Finding the biaxial strain in the (001) plane at which Al2GeSe (I-42d) reaches a target density

This search varies the biaxial strain in the (001) plane for Al2GeSe (I-42d) until its density comes within 0.005 g/cm³ of 3.642 g/cm³. Each run uses LDA in CP2K 2026.2. Runs are possible only at 0, +1, +2 and +3 %.

Starting at +3 %, the calculation returns 3.608 g/cm³.

With the value too low, the search turns to +2 %, because stretching a crystal usually lowers its density. The run gives 3.641 g/cm³. The value falls within the tolerance. No further run is needed.